This page tracks a search through 10 crystals of space group I4/mmm that contain oxygen for a minimum direct gap of 2.526 eV within 0.080 eV, with each candidate calculated separately in SIESTA 5.4.2 at the optB88-vdW level. Earlier calculations already give the volume per atom of each candidate, as listed in the table below.

```json
[
  {"candidate": "Mg2ZnO3", "volume per atom (Å³)": 9.77},
  {"candidate": "SrO2", "volume per atom (Å³)": 14.29},
  {"candidate": "Bi2SeO2", "volume per atom (Å³)": 19.64},
  {"candidate": "Na5Ag3O4", "volume per atom (Å³)": 16.02},
  {"candidate": "K2SrTa2O7", "volume per atom (Å³)": 14.54},
  {"candidate": "Ca5Se4O", "volume per atom (Å³)": 23.93},
  {"candidate": "BaO2", "volume per atom (Å³)": 16.90},
  {"candidate": "CaO2", "volume per atom (Å³)": 12.35},
  {"candidate": "Ba2HfO4", "volume per atom (Å³)": 16.89},
  {"candidate": "Ta2O5", "volume per atom (Å³)": 19.06}
]
```

For crystals of space group I4/mmm that contain oxygen, earlier results suggest that the volume per atom and the minimum direct gap mostly move in opposite directions, so those with a larger volume per atom tend to have a smaller minimum direct gap. This guides the choice. A first calculation for Mg2ZnO3 gives a minimum direct gap of 3.269 eV. The target lies below this value. The next crystal should have a larger volume per atom, and CaO2, at 12.35 Å³, is chosen. Its result is 2.721 eV. A straight line through the last two results puts the target at a volume per atom of about 13.27 Å³. Of the remaining candidates, SrO2 comes nearest with 14.29 Å³, and it gives 2.969 eV. Contrary to the rule of thumb, SrO2 takes us further from the target, which shows that the volume per atom alone does not decide the outcome. We carry on from here. Because the result is too high, we choose Na5Ag3O4 next, whose volume per atom of 16.02 Å³ is larger. Its value is 0.333 eV. From a straight line through the previous two points, the target should correspond to a volume per atom near 14.58 Å³. K2SrTa2O7, with 14.54 Å³, is the closest candidate left and comes out at 2.505 eV. This is the crystal we were looking for, so the search ends here, after five runs.